**Adjustment of biaxial strain in the (110) plane toward a set mean nearest-neighbour distance for GaN (zinc blende)**

The target was a mean nearest-neighbour distance of 1.9504 Å for GaN (zinc blende), within 0.0010 Å, reached by varying the biaxial strain in the (110) plane. The calculations used r2SCAN in the unnamed plane-wave code. Runs were possible only at 0, +1, +2 and +3 %.

The search started at 0 %, which gave 1.9476 Å. The last value came out too low. As stretching a crystal usually moves its atoms apart, the appropriate side was clear, and +1 % produced 1.9529 Å. Between 0 % and +1 %, adjacent among the available settings, the result passed through 1.9504 Å. Neither run was within the tolerance, however. The best was +1 % (1.9529 Å). Linear interpolation placed the target at roughly +0.5 %.